# Sheets that contain tellurium screened for a given band gap

A band gap of 1.000 eV, within 0.020 eV, is looked for among 9 sheets that contain tellurium. Candidates are calculated singly with HSE06+D3 in VASP 6.6.1.

Values of mean nearest-neighbour distance, known for each candidate from previous calculations, are summarised in the following table.

\begin{tabular}{lrr}
\hline
candidate & form & mean nearest-neighbour distance (Å) \\
\hline
SiTe2 & single layer & 2.5086 \\
YSiTe3 & 3 layers & 2.5865 \\
Sn4TeS7 & 2 layers & 2.5896 \\
ScSiTe3 & single layer & 2.5529 \\
GeSbTe3 & single layer & 2.6484 \\
InSiTe3 & single layer & 2.5622 \\
Bi2Te3 & 2 layers & 3.0828 \\
InGeTe3 & single layer & 2.6257 \\
SiBiTe3 & 2 layers & 2.5987 \\
\hline
\end{tabular}

For sheets that contain tellurium, earlier results indicate that the band gap is mostly smaller when the mean nearest-neighbour distance is larger. This trend was applied when selecting candidates.

The first candidate is ScSiTe3, for which 1.333 eV is obtained.

Too high a value is found, so the search moves to a larger mean nearest-neighbour distance. For GeSbTe3, with 2.6484 Å, 1.206 eV is obtained.

The value lies above the target, and a candidate with a larger mean nearest-neighbour distance is taken: Bi2Te3 (3.0828 Å), which gives 0.995 eV.

The target of 1.000 eV is met within the tolerance, so this crystal is the one that was looked for.